## Among crystals of space group Amm2: a crystal with a target volume per atom

For 13 crystals of space group Amm2, a volume per atom of 10.13 Å³ is sought, within 0.70 Å³. One candidate at a time is calculated, using PBEsol in the unnamed code. The mean atomic mass of each candidate is available beforehand. It is shown here.

```
candidate  mean atomic mass (u)
BaSrTi2O6                  41.7
SrO                        51.8
AlGa3Sb4                   90.4
PbZrO3                     69.3
Ni3Si                      51.0
Al3Ni5                     46.8
Ti3O4                      29.7
BaTiO3                     46.6
Al2O3                      20.4
MgCd3Te4                  109.0
Ge7Sn                      78.4
LaWN3                      73.0
ScAl3                      31.5
```

Among crystals of space group Amm2, a higher mean atomic mass has mostly been found together with a larger volume per atom. The choice of candidates is guided by this.

A first calculation is made for SrO. It gives 17.00 Å³. Too high a value is found. Next comes Ti3O4, whose mean atomic mass is lower, at 29.7 u. The result is 9.96 Å³. This is the crystal that was looked for, and the search ends.